## Finding a crystal with the wanted maximum zone-centre phonon frequency without LO shift among crystals of space group R3m

The question was which of 12 crystals of space group R3m had a maximum zone-centre phonon frequency without LO shift of 1027 cm⁻¹, within 20 cm⁻¹. I calculated the maximum zone-centre phonon frequency without LO shift for one candidate at a time with PBEsol in VASP.

I started from the bulk modulus values that earlier calculations had produced for the candidates:

```json
[
  {"candidate": "AlGa3P3N", "bulk modulus (GPa)": 100},
  {"candidate": "Al2GaInSb4", "bulk modulus (GPa)": 50},
  {"candidate": "YAsO3", "bulk modulus (GPa)": 73},
  {"candidate": "MgPb3Te2Se2", "bulk modulus (GPa)": 50},
  {"candidate": "Ga3In2As4P", "bulk modulus (GPa)": 65},
  {"candidate": "TiMoN", "bulk modulus (GPa)": 244},
  {"candidate": "AlB4As2P3", "bulk modulus (GPa)": 128},
  {"candidate": "Al2GaIn2As5", "bulk modulus (GPa)": 64},
  {"candidate": "AlGa4P5", "bulk modulus (GPa)": 85},
  {"candidate": "ZnBe3Se2S2", "bulk modulus (GPa)": 82},
  {"candidate": "Cd5Se4S", "bulk modulus (GPa)": 54},
  {"candidate": "B2CS", "bulk modulus (GPa)": 149}
]
```

For crystals of space group R3m, a higher bulk modulus had mostly gone with a higher maximum zone-centre phonon frequency without LO shift in earlier results. I chose candidates with that in mind.

I started with ZnBe3Se2S2, which gave 612 cm⁻¹.

The result was below the target, so the next candidate needed a higher bulk modulus. I chose B2CS (149 GPa), which gave 1031 cm⁻¹.

The result was within the tolerance, so the search among the crystals ended here after two runs.